Picking out one of the crystals of two elements by its minimum direct gap

Here we have 8 crystals of two elements, and we want the one whose minimum direct gap is 1.591 eV, within 0.100 eV. We'll compute minimum direct gap candidate by candidate with PBE in Elk. Before any of this, the crystal structures were relaxed using r2SCAN. What we do know up front is the mean atomic mass of every candidate:

| candidate | mean atomic mass (u) |
|---|---|
| MgSe (rock salt) | 51.6 |
| AlP (wurtzite) | 29.0 |
| RbAu (CsCl type) | 141.2 |
| AlAs (zinc blende) | 51.0 |
| LiI (rock salt) | 66.9 |
| LiCl (rock salt) | 21.2 |
| LiH (rock salt) | 4.0 |
| CdSe (zinc blende) | 95.7 |

In crystals of two elements, the trend from earlier results is that the minimum direct gap is mostly smaller where the mean atomic mass is higher. We'll let that guide the choice.

1. First up is LiH: 2.971 eV.
2. Since the result is above the target, we pick AlP with its higher mean atomic mass of 29.0 u. That gives 2.415 eV.
3. From a straight line through the last two results, the target sits at about 66.1 u in mean atomic mass. Nearest of the remaining candidates is LiI (66.9 u), which gives 4.308 eV.
4. So LiI took us further from the target, even though mean atomic mass said otherwise. Mean atomic mass is only a rough guide, and the search continues. Since the result is above the target, we pick RbAu with its higher mean atomic mass of 141.2 u. That gives 1.649 eV.

This crystal fits, and the search ends after four runs.